The task is to find the biaxial strain in the (10-10) plane that gives ScAlN2 (R-3m) a volume per atom of 10.12 Å³, to within 0.01 Å³. The volume per atom is calculated with MACE-MPA-0 in MACE. The available runs are limited to -1, -0.5, 0, +0.5 and +1 %.

We begin at 0 %. The result is 9.98 Å³. The current value is too low. Since stretching a crystal usually gives it more volume, the setting should move accordingly. The next run uses +0.5 %. Its value is 10.05 Å³. A linear estimate from the last two runs puts the target near +1.00 %. We run at +1 %, the closest available setting, and obtain 10.12 Å³. The tolerance is satisfied. The search therefore ends.